Finding the strain along [001] under uniaxial stress that gives Mn2FeIr (Heusler) a target uniaxial stress

The aim is to find the strain along [001] under uniaxial stress at which Mn2FeIr (Heusler) has a uniaxial stress of 1.74 GPa (tolerance 0.20 GPa). Calculations were run with SevenNet-l3i5 in SevenNet. The available settings are limited to -1, -0.5, +0.5 and +1 %.

Starting at -0.5 %, the value obtained is -0.84 GPa. The value so far is too low. Since more stretching needs more tensile stress, the next run used +1 %, which gave 1.69 GPa. This meets the target within the tolerance, and the search finished after two runs.